Among 11 crystals that contain tin, we look for one with a longitudinal speed of sound of 4.20 km/s within 0.20 km/s. PBEsol calculations in VASP 6.6.1 handle one candidate after the other.

Earlier calculations supply these values of the mean nearest-neighbour distance for the candidates:

\begin{tabular}{lrr}
\hline
candidate & structure & mean nearest-neighbour distance (Å) \\
\hline
SnPbTe2 & R-3m & 3.168 \\
TiCo2Sn & Heusler & 2.600 \\
Si7Sn & P3m1 & 2.383 \\
CdSn3S4 & Pm-3m & 2.829 \\
TiSi2SnO8 & Immm & 1.833 \\
ZrSnO3 & cubic perovskite & 2.236 \\
Si4GeSnC2 & I-4 & 2.069 \\
Sr2ZrSnO6 & P4/mmm & 2.212 \\
MgCdSnS3 & P3m1 & 2.694 \\
Al3Sn & Cmmm & 2.971 \\
Si3SnC4 & P-43m & 1.940 \\
\hline
\end{tabular}

For crystals that contain tin, earlier results link a larger mean nearest-neighbour distance to a lower longitudinal speed of sound in most cases, and the choice of the next candidate follows this trend. First, we calculate MgCdSnS3 and obtain 4.99 km/s. To bring the value down, the next candidate is CdSn3S4, with a larger mean nearest-neighbour distance of 2.829 Å. It gives 4.33 km/s. This crystal meets the target, and the search ends.